The target is a mean nearest-neighbour distance of 2.747 Å, within 0.030 Å, and the candidates are 10 crystals of space group P-4m2. Calculations with MACE-MPA-0+D3(BJ) in MACE are run for one of them at a time. The mean atomic mass is already known for each candidate, as listed below.

| candidate | mean atomic mass (u) |
|---|---|
| MgZnTe2 | 86 |
| YInN2 | 58 |
| B2AsN | 28 |
| MgZnO2 | 30 |
| TaAlO4 | 45 |
| Mg5ZnO6 | 24 |
| ScNbO4 | 34 |
| MgZnSe2 | 62 |
| MgZnS2 | 38 |
| AlTlSb2 | 119 |

Among crystals of space group P-4m2, a higher mean atomic mass has mostly gone with a larger mean nearest-neighbour distance in earlier results. We use this to decide which candidate to try. First we calculate B2AsN and obtain 1.762 Å. We are below the target, so we move to a higher mean atomic mass and take AlTlSb2 (119 u). The result is 2.727 Å. This crystal satisfies the requirement, and we can stop after two runs.